The aim is to find the biaxial strain in its plane at which NiO (single layer) reaches a mean nearest-neighbour distance of 1.916 Å, to within 0.004 Å. We use PBE calculations, run in Quantum ESPRESSO 7.5. The workflow supports runs at -2, -1, 0, +1 and +2 % and at no other settings.

At -1 %, the first run gives 1.896 Å.
With the value too low at this point, the physics helps: stretching a crystal usually moves its atoms apart. Following that, the next setting is 0 %, which gave 1.915 Å.
This is close enough to the target of 1.916 Å, and the search ends after two runs.